Selecting among crystals of four elements by effective electron mass

Using PBEsol in the unnamed plane-wave code, we calculate the effective electron mass of 14 crystals of four elements one by one until a value of 0.446 mₑ, within 0.050 mₑ, is found. Values of band gap for all candidates, known from earlier calculations, are collected in the table below.

```
candidate    structure  band gap (eV)
Sc3BiSe2O4        Amm2          0.981
AlGa4InAs6          R3          0.311
Li8SeS3O16          P1          4.694
LiTa2CuO6          R32          0.943
Y2AlGa2N5        I-4m2          0.885
Sc2AlInN4           Cm          1.263
SrSc2TiO6          R32          2.303
YSc2In2N5           P1          1.397
ZrHf2Si3N8          P1          2.597
CaAsCN             R3m          1.126
LiIn2CuTe4         I-4          0.642
BaSnP2O8          C2/m          3.946
Al3InSb2As2         C2          1.038
Ba2ScNbO6       P4/mmm          0.584
```

The choice of candidates follows a trend from earlier results for crystals of four elements: a larger band gap mostly comes with a larger effective electron mass.

ZrHf2Si3N8 is calculated first and gives an effective electron mass of 1.022 mₑ. This is above the target, so a crystal with a smaller band gap is next: CaAsCN, with 1.126 eV. It gives 1.369 mₑ. The result for CaAsCN does not follow the expected trend and moves away from the target. The band gap is therefore not the sole influence, and further candidates are calculated. To lower the result, we select AlGa4InAs6, with a smaller band gap of 0.311 eV. Its value is 0.032 mₑ. Linear estimation from the last two results points to a band gap of about 0.563 eV. We take Ba2ScNbO6, whose band gap of 0.584 eV is the closest available, and obtain 0.433 mₑ. The search is thus complete after four runs, with this crystal as the result.